The goal is to find the biaxial strain in the (11-20) plane that gives Zn2SiSnO6 (R3) a minimum direct gap of 2.342 eV, within 0.030 eV. Calculations with r2SCAN+rVV10 in the unnamed plane-wave code are used for this. The set of possible settings is 0, +1.2, +2.4 and +3.6 %, and no others can be run.

I started at 0 %. This gives 2.909 eV. A value above the target at the end of the range leaves only one direction open. The run with +1.2 % comes next and gives 2.724 eV.

Following a straight line through the last two points, the target lies near +3.7 %. The next run is therefore at +3.6 %. It gives 2.329 eV. This result is within the tolerance of the target. The search ends here.